To answer at which share of C replaced by Si the density of C (diamond) reaches 3.321 g/cm³ within 0.040 g/cm³, runs with r2SCAN in VASP 6.6.1 are carried out. Within this work, runs are possible at 0, 25, 50, 87.5 and 100 % and at no other settings.

Starting at 87.5 %, the calculation gives 2.508 g/cm³. This is too low, and a single run does not show which way to go, so a second run is made at 25 %. It gives 3.328 g/cm³. Since this result is close enough to the target of 3.321 g/cm³, the search ends. Exactly 3.321 g/cm³ would follow, by interpolation between the runs, at about 25.5 %.